Crystals of space group Cmm2: picking a crystal with the desired band gap

The task is to find, among 10 crystals of space group Cmm2, one whose band gap is 3.22 eV within 0.04 eV. The band gap comes from PBE calculations in the unnamed plane-wave code, run for one candidate at a time.

The table lists the volume per atom for each candidate, as obtained in earlier calculations.

| candidate | volume per atom (Å³) |
|---|---|
| GaIn3Sb2N2 | 22.9 |
| BAs | 13.9 |
| Hf6Al2O15 | 11.7 |
| Na2H5 | 12.0 |
| As | 25.4 |
| In3Sb2As | 29.0 |
| PtSe2 | 24.8 |
| SnO2 | 12.6 |
| CaH8 | 14.7 |
| Si | 20.5 |

Among crystals of space group Cmm2, a larger volume per atom has mostly gone with a smaller band gap in earlier results, so the next candidate is chosen accordingly. The search begins with BAs, which gives 1.12 eV. That is too low, so the next pick has a smaller volume per atom: Hf6Al2O15, with 11.7 Å³. It gives 3.22 eV. That matches the target within the tolerance, so the search stops with this crystal.